The aim here is to find which of 11 crystals of space group R3m has a mean nearest-neighbour distance of 2.1263 Å within 0.0300 Å, calculating the mean nearest-neighbour distance with MACE-MPA-0 in MACE for one candidate at a time.

The candidates are listed below together with their mean atomic mass, known in advance.

```
candidate	mean atomic mass (u)
MgZn4S5	44.61
SrLi3AuSb2	78.42
YNbNi2Sn2	89.44
Si3GeSn	55.12
Zr2AuRhSn2	119.96
Li4CdAu2Sn	81.60
Ge4Te3S	88.17
Ga2In3As3P2	77.06
Cd2Pb3SeS4	105.36
Ca2TeSe	71.68
Li2Co3NiO8	26.95
```

Earlier results for crystals of space group R3m show that those with a higher mean atomic mass mostly have a larger mean nearest-neighbour distance, and this guided the choice of candidates.

The first candidate is SrLi3AuSb2, whose mean nearest-neighbour distance comes out as 2.8394 Å.

Since the result lies above the target, the next candidate has a lower mean atomic mass. It is Li2Co3NiO8, at 26.95 u, and it gives 1.8889 Å.

A linear estimate based on the last two results suggests a mean atomic mass of about 39.81 u. The nearest remaining candidate is MgZn4S5, at 44.61 u, with a result of 2.3665 Å.

After three runs, the search closes without finding the crystal. The rule that guided it, applied to the values obtained, calls for a mean atomic mass from 26.95 u to 44.61 u, but no remaining candidate has a mean atomic mass in that range. The closest value came from Li2Co3NiO8, which gave 1.8889 Å.